At which biaxial strain in the (0001) plane does the mean nearest-neighbour distance of BN (P-6m2) come to 1.470 Å, within a tolerance of 0.003 Å? This is established through calculations with rev-vdW-DF2 using VASP. Results can be obtained at -1, 0, +1 and +2 %, and at no other settings.

The search begins at 0 %, where the result is 1.449 Å. The result so far is too low. The relation that stretching a crystal usually moves its atoms apart determines the side on which the search continues, and the calculation at +1 % yields 1.464 Å. The direction of the last step was correct, but its size was insufficient, so a run at +2 %, beyond the previous setting, follows. It gives 1.478 Å. No available setting reproduces the target of 1.470 Å within the tolerance. It lies between the results for the neighbouring settings +1 % and +2 %, of which +1 % comes closer, giving 1.464 Å. A straight line through the two results reaches the target at approximately +1.4 %.